# Which of the crystals that contain oxygen has the wanted refractive index

The task is to find, among 14 crystals that contain oxygen, one whose refractive index is 1.507 to within 0.040. Each candidate is calculated separately with PBE in VASP.

The table below lists the band gap of every candidate, taken from earlier calculations.

| candidate | structure | band gap (eV) |
|---|---|---|
| Mg2ZnO3 | P-3m1 | 2.892 |
| GaAgO2 | P6_3/mmc | 0.588 |
| Y2Hf2O7 | Fd-3m | 3.319 |
| CaSO4 | F-43m | 4.964 |
| CsPH2O4 | P2_1 | 5.103 |
| Ba2SrTi3O9 | P3m1 | 2.416 |
| MgSiO3 | R32 | 4.810 |
| LuBiO3 | P3m1 | 1.975 |
| NaTiAgWO6 | R3 | 1.734 |
| RbTaO3 | cubic perovskite | 2.016 |
| MgIn2O4 | spinel | 1.829 |
| LaAlO3 | Imma | 3.816 |
| SiO2 | fluorite | 1.739 |
| HfGeO4 | P6_3mc | 4.486 |

Earlier results for crystals that contain oxygen show that those with a larger band gap mostly have a lower refractive index. This guides the choice. The first candidate is Mg2ZnO3, with a refractive index of 1.934. The value exceeds the target, which points to a crystal with a larger band gap. MgSiO3 has 4.810 eV, and its calculation gives 1.806. Since the value is too high, we choose CsPH2O4, whose band gap is larger, at 5.103 eV. Its result is 1.526. The search is therefore complete after three runs, and this crystal is the answer.